Finding the pressure at which Be (hcp) reaches a target c-axis thermal expansion coefficient at 300 K

This section seeks the pressure that brings the c-axis thermal expansion coefficient at 300 K of Be (hcp) to 8.47 ×10⁻⁶/K, within 0.10 ×10⁻⁶/K. The calculations are done with PET-OMAD-S in UPET 0.3.1. Only the settings 0, 1.5, 3, 4.5 and 6 GPa were available for the runs.

With 0 GPa as the first setting, the result is 10.61 ×10⁻⁶/K.

A value that is too high at an end of the range leaves just one direction to go. So the search moves to 1.5 GPa. This run gives 9.36 ×10⁻⁶/K.

Drawing a straight line through the last two results puts the target at about 2.6 GPa, so the next run is at 3 GPa, the nearest setting available. It gives 8.46 ×10⁻⁶/K.

This is within the tolerance, so the search ends here.